LDA calculations in FLEUR MaX-R8.1 locate the strain along [001] under uniaxial stress that gives SiO2 (rutile) a minimum direct gap of 5.721 eV, within 0.020 eV. The structures are relaxed with PBEsol first and then used as they are. We can run calculations only at -3, -2, -1 and 0 %.

We start at 0 % and obtain 5.347 eV. Because the first run sits at an end of the range and falls short, the search continues on the one remaining side. Setting -1 % follows and yields 5.476 eV. A linear estimate from the last two results points to roughly -2.9 %, so the next run goes to -3 %, the closest available setting, and returns 5.725 eV. This is close enough to 5.721 eV to meet the tolerance, so no further runs follow.